We looked for the strain along [010] under uniaxial stress at which the uniaxial stress of HfTaSi (Amm2) comes to 1.27 GPa, give or take 0.30 GPa. All runs were done with PBE in VASP. Keep in mind that results exist only at -3, -1.5, +1.5 and +3 %.

At -1.5 %, the first result is -1.72 GPa. The value so far is too low. Since more stretching needs more tensile stress, the next setting to try is +3 %, which gives 2.61 GPa. Drawing a straight line through the last two results puts the target near +1.6 %. The nearest setting we can use is +1.5 %, with a result of 1.39 GPa. That is within the tolerance, so the search stops here.